### Identification of a crystal with a given minimum direct gap among crystals of space group I4/mcm

The question considered here is which of 13 crystals of space group I4/mcm has a minimum direct gap of 4.67 eV, within 0.20 eV. The minimum direct gap is calculated for one candidate at a time with HSE06 in the unnamed code. Before these calculations, the structures were relaxed with a different method, PBE. Each candidate is listed below with its mean atomic mass, a quantity already known:

```json
[
  {"candidate": "SrZrO3", "mean atomic mass (u)": 45},
  {"candidate": "LaGaO3", "mean atomic mass (u)": 51},
  {"candidate": "YScO3", "mean atomic mass (u)": 36},
  {"candidate": "MgPbS2", "mean atomic mass (u)": 74},
  {"candidate": "SrSnO3", "mean atomic mass (u)": 51},
  {"candidate": "SrTiO3", "mean atomic mass (u)": 37},
  {"candidate": "LuScO3", "mean atomic mass (u)": 54},
  {"candidate": "LaScO3", "mean atomic mass (u)": 46},
  {"candidate": "CdPbS2", "mean atomic mass (u)": 96},
  {"candidate": "LaAlO3", "mean atomic mass (u)": 43},
  {"candidate": "HgPbS2", "mean atomic mass (u)": 118},
  {"candidate": "ScBiO3", "mean atomic mass (u)": 60},
  {"candidate": "KSn2Cl5", "mean atomic mass (u)": 57}
]
```

Earlier results for crystals of space group I4/mcm show that those with a higher mean atomic mass mostly have a smaller minimum direct gap. This guides the choice of candidates.

The first candidate is KSn2Cl5, for which the minimum direct gap comes out as 3.99 eV.

A lower mean atomic mass is called for, as the last value was too low. For LaScO3, with a mean atomic mass of 46 u, the calculation gives 4.71 eV.

This value agrees with the target of 4.67 eV within the tolerance, so this crystal is the one sought.